### Selection among crystals that contain niobium by formation energy

Among 13 crystals that contain niobium, one with a formation energy of −1.626 eV/atom is sought. The tolerance is 0.080 eV/atom. Calculations run one by one with the unnamed plane-wave code and PBEsol.

Earlier calculations provide the mean nearest-neighbour distance for all candidates. The table gives them.

```
candidate   structure  mean nearest-neighbour distance (Å)
Ta2NbWO8          P-1                                 2.00
Hf2NbWO8           Cm                                 2.00
Nb2SnPb3O9     P4/mmm                                 2.19
KScNb2O6         Amm2                                 2.07
Sr2NbBiO6        Amm2                                 2.02
LiTaNbAgO6         R3                                 1.97
TiNbMo2          P2/m                                 2.70
LuNbO4           P2_1                                 2.01
NbVO5              Cm                                 1.76
Ta3NbO10           Cm                                 1.93
ZrHfNbN3         P3m1                                 2.22
ZrNb2CN2         Imm2                                 2.20
HfTa2Nb2C5         P1                                 2.22
```

This search draws on earlier results for crystals that contain niobium. In those, the formation energy was mostly higher when the mean nearest-neighbour distance was larger. The next candidate is chosen accordingly.

Candidate one is NbVO5. The calculated value is −2.492 eV/atom.

This is below the target. The next candidate should have a larger mean nearest-neighbour distance. The choice is LiTaNbAgO6 (1.97 Å), which gives −2.303 eV/atom.

A result that is too low calls for a larger mean nearest-neighbour distance. The candidate Nb2SnPb3O9 has 2.19 Å. It yields −1.836 eV/atom.

The value is too low. The search moves to a larger mean nearest-neighbour distance. For ZrHfNbN3, with 2.22 Å, the result is −1.669 eV/atom.

With this result the search is complete after four runs. This crystal is the answer.